### Which of the crystals of the Cu3Au type has the wanted minimum optical phonon frequency

The task is to find a crystal with a minimum optical phonon frequency of 54.5 cm⁻¹, within 5.0 cm⁻¹, among 12 crystals of the Cu3Au type. Each candidate is calculated separately with r2SCAN in VASP.

The following table gives the mean nearest-neighbour distance of the candidates. The values come from earlier calculations.

```
candidate,mean nearest-neighbour distance (Å)
ScPt3,2.8170
SrIn3,3.4163
YSn3,3.3195
InAg3,2.9632
Fe3Sn,2.7050
GaNi3,2.5032
YIn3,3.2648
Ag3Au,2.9052
CaBi3,3.5184
FePd3,2.7314
CuAu3,2.8372
CrAl3,2.7528
```

Among crystals of the Cu3Au type, a larger mean nearest-neighbour distance has in earlier results mostly gone together with a lower minimum optical phonon frequency. The search draws on this tendency.

A first calculation for GaNi3 gives a minimum optical phonon frequency of 179.8 cm⁻¹. The value lies above the target. A larger mean nearest-neighbour distance is called for, and YIn3, at 3.2648 Å, gives 90.6 cm⁻¹. The next candidate, CaBi3, has a larger mean nearest-neighbour distance of 3.5184 Å, since the last result was too high. It gives 57.3 cm⁻¹. This value is close enough to the target of 54.5 cm⁻¹. The search among the crystals ends here.